# Si3SnO8 (Fmm2) and its lattice parameter b: a scan of pressure

The aim is to find the pressure at which the lattice parameter b of Si3SnO8 (Fmm2) reaches 13.0730 Å, to within 0.0040 Å. This is determined from calculations with PBE in GPAW. The settings open to calculation are limited to 0, 1, 2, 3 and 4 GPa.

The first run, at 0 GPa, gives 13.1030 Å.

At this stage the result is too high. It is known that pressure usually shortens the lattice parameters, so the search moved to 2 GPa, which gave 13.0465 Å.

A straight line through the last two runs reaches the target at about 1.1 GPa. The nearest available setting is 1 GPa, which gives 13.0718 Å.

That is close enough to the target of 13.0730 Å, and the search stops after three runs.